The aim is to identify one of 16 crystals that contain germanium with a band gap of 1.85 eV, accurate to 0.30 eV, and mBJ calculations in VASP 6.6.1 are carried out candidate by candidate. Structural relaxation preceded the calculations and was performed with r2SCAN.

For all candidates the mean atomic mass is available in advance, as the following table shows.

| candidate | structure | mean atomic mass (u) |
|---|---|---|
| HfSi2GeO8 | I-4m2 | 36.27 |
| Ti4NiPt3Ge4 | R3m | 93.83 |
| Ge4Sn4Te7Se | Cm | 108.60 |
| CaGeH2O4 | I-42d | 22.34 |
| Ru4SiGe3 | R3 | 81.28 |
| InGe3H3O6 | R3m | 33.21 |
| Zr3GeO8 | Pmmm | 39.52 |
| GeSn2N4 | P2_1/m | 52.30 |
| SiGeO4 | Cc | 27.45 |
| ZrSiGeO6 | P2 | 31.99 |
| LaGeNO2 | Pmma | 51.51 |
| PdRuGe2 | Pmn2_1 | 88.19 |
| Ti2SiGeO8 | Imm2 | 27.04 |
| TiSi2GeO8 | P-1 | 25.39 |
| ZnGeP2 | I-42d | 49.99 |
| GeSb2S4 | I-4m2 | 63.48 |

Since earlier results for crystals that contain germanium show that those with a higher mean atomic mass mostly have a smaller band gap, the mean atomic mass of each candidate offered a guide to where its band gap would lie.

InGe3H3O6 is taken as the first candidate and yields 3.03 eV. Because the last value is too high, ZnGeP2 is chosen next for its higher mean atomic mass of 49.99 u, yielding 1.91 eV. This crystal is therefore the one that was sought, and the search ended there.